At which isotropic strain does the shortest interatomic distance of Pd (fcc) reach 2.696 Å, to within 0.003 Å? Calculations with r2SCAN in the unnamed plane-wave code are used to find out. A run may be requested at -2.5, -2, -0.5 and 0 %, but not at any other setting.

The first run, at 0 %, gives 2.765 Å. The value so far is too high. Since stretching the lattice lengthens the bonds, the next setting to try is -0.5 %, which gives 2.751 Å. From the last two runs, a linear estimate places the target near -2.46 %. The run at -2.5 %, the nearest available, yields 2.696 Å. This is within the tolerance of the target, and the search is complete.